Searching crystals that contain aluminium for a specified transverse speed of sound

The aim is to identify, among 13 crystals that contain aluminium, a crystal whose transverse speed of sound is 3.73 km/s within 0.08 km/s. Candidates are calculated sequentially with PET-OMAD-S, using UPET 0.3.1.

The table below lists the volume per atom of each candidate, taken from earlier calculations.

\begin{tabular}{lrr}
\hline
candidate & structure & volume per atom (Å³) \\
\hline
YAlInN3 & P-3m1 & 11.69 \\
AlW & Cmmm & 15.06 \\
AlP & wurtzite & 20.48 \\
Al4GaSb4As & Cm & 27.73 \\
ZnAlInSe4 & I-4 & 24.84 \\
AlInBSb3 & Imm2 & 26.57 \\
Hf6Al2CN & C2/m & 16.70 \\
ZrNb3Al2C2 & P3m1 & 14.91 \\
AlB4Sb3As2 & Imm2 & 17.79 \\
NaLaAl2As2 & Pm & 23.85 \\
YAl4N5 & I4/m & 9.70 \\
Al4RhIr3 & Im-3m & 13.29 \\
NbAlIr2 & P4/mmm & 14.48 \\
\hline
\end{tabular}

The selection relies on a trend seen in earlier results for crystals that contain aluminium: a larger volume per atom mostly accompanies a lower transverse speed of sound. For the first candidate, Hf6Al2CN, the transverse speed of sound comes out as 2.66 km/s. The result is too low. The next candidate therefore has a smaller volume per atom: YAl4N5, at 9.70 Å³, which gives 5.63 km/s. A linear estimate from the last two results puts the target near a volume per atom of 14.18 Å³. The nearest remaining candidate is NbAlIr2 (14.48 Å³), which yields 2.84 km/s. The last two results, taken on a straight line, reach the target at a volume per atom of approximately 12.96 Å³. The candidate closest to this value is Al4RhIr3 (13.29 Å³), for which the result is 3.00 km/s. With the value too low, the next choice is YAlInN3, whose volume per atom of 11.69 Å³ is smaller. The calculation gives 3.73 km/s. With this result the target of 3.73 km/s is met within the tolerance, and the search among the crystals ends here.